**Finding a wanted work function among films with (100) faces that contain silicon**

The aim is to find which of 12 films with (100) faces that contain silicon has a work function of 3.25 eV, within 0.04 eV. The work function is calculated with LDA in VASP, one candidate at a time. For each candidate, the mean nearest-neighbour distance has already been calculated. These values are given in the table that follows.

```
candidate        crystal structure                     film  mean nearest-neighbour distance (Å)
Ru5Si3(100)                   Pbam                   10.4 Å                                2.377
NiPt2IrSi4(100)                  –   7 Å, Ni at the surface                                2.290
Hf2Si(100)                  I4/mcm                   12.9 Å                                2.668
TiSi(100)                     Cmmm                    5.4 Å                                2.614
AlNi4Si3(100)                    –  10 Å, Al at the surface                                2.260
SrAg2Si2(100)               I4/mmm                    8.6 Å                                2.580
NiPtSi2(100)                Pmn2_1                    3.5 Å                                2.339
ZrVSi2(100)                 Pmn2_1                    7.3 Å                                2.444
CoNi2Si6(100)                 Immm                    5.6 Å                                2.281
Co3Ni2Si10(100)               C2/m                   10.8 Å                                2.258
NiIr2Si6(100)                 Immm                    5.9 Å                                2.330
TiTaSi4(100)                  Pmma                    5.3 Å                                2.464
```

For films with (100) faces that contain silicon, earlier results show a general trend: where the mean nearest-neighbour distance is larger, the work function is mostly smaller. This trend guides the choice.

For the first candidate, NiIr2Si6(100), the calculated work function is 5.09 eV.

This is too high, so the next candidate should have a larger mean nearest-neighbour distance: Hf2Si(100), with 2.668 Å. It gives 3.24 eV.

This crystal meets the target of 3.25 eV within the tolerance, and the search ends after two runs.